**Biaxial strain in the (001) plane as a control parameter for the mean nearest-neighbour distance of Ga2Cu (P4/mmm)**

The mean nearest-neighbour distance of Ga2Cu (P4/mmm) was calculated with VASP at the r2SCAN level for several values of the biaxial strain in the (001) plane, until a value of 2.5305 Å was reached within 0.0009 Å. Runs can be performed only at the settings 0, +1.5, +3 and +4.5 %, and no intermediate values are accessible.

A first run at 0 % gave 2.5127 Å.
The value obtained so far was too low. Since stretching a crystal usually moves its atoms apart, the search moved to +1.5 %, which gave 2.5171 Å.
As the target had not yet been reached, the setting was moved further to +3 %, where 2.5244 Å was obtained.
A linear estimate based on the last two results places the target near +4.3 %. The closest available setting is +4.5 %, at which 2.5304 Å was obtained.
The deviation from the target of 2.5305 Å is smaller than the tolerance, and the search was stopped at this point.